At what biaxial strain in the (0001) plane does the band gap of SiC (P6_3mc) come to 3.012 eV, give or take 0.010 eV? This search answers the question with G0W0@PBE calculations run in VASP. The atomic positions and cell shapes had already been relaxed with PBE, not with the method used for these calculations. Runs are available at 0, +0.8, +1.6 and +2.4 % and at no other settings.

The first run, at +2.4 %, gives 2.871 eV. With the starting setting at the edge of what is available and its result below the target, the search can only proceed in one direction. It moves to +1.6 %, where the calculation returns 2.985 eV. The change was in the right direction but too small. Going further, to 0 %, gives 3.063 eV. A straight line through the last two runs reaches the target at about +1.05 %. The nearest available setting is +0.8 %, which gives 3.058 eV. The search ends without a match. The target of 3.012 eV falls between the results of +0.8 % and +1.6 %, which are adjacent among the available settings, yet neither comes within the tolerance. Of the two, +1.6 % is closer, at 2.985 eV, and linear interpolation puts the target near +1.30 %.